### A wanted band gap among crystals that contain aluminium

We calculate the band gap of 9 crystals that contain aluminium one after another, with HSE06@PBE in GPAW 26.7.0, until one lands within 0.10 eV of 1.51 eV. The geometries are those relaxed beforehand with PBEsol. The mean atomic mass of each candidate, known beforehand, appears below.

| candidate | mean atomic mass (u) |
|---|---|
| AlGa5In2N8 (Cm) | 45 |
| AlB5N6 (R3) | 14 |
| YAlN2 (C2/m) | 36 |
| ZnAl2GeN4 (Pm) | 31 |
| Al4SbAs3 (Cm) | 57 |
| MgAl2GeN4 (I-4) | 26 |
| Al2PbTe4 (I422) | 110 |
| LiAlS2 (Pmmm) | 25 |
| Al2Ga5InP8 (I-4) | 48 |

The choice follows a trend seen in earlier results for crystals that contain aluminium. Those with a higher mean atomic mass mostly have a smaller band gap.

We start with Al4SbAs3. Its band gap comes out as 1.62 eV. The value is too high. Next comes Al2PbTe4, with a higher mean atomic mass of 110 u, and it gives 1.45 eV. The result matches the target of 1.51 eV within the tolerance. This is the crystal the search looks for.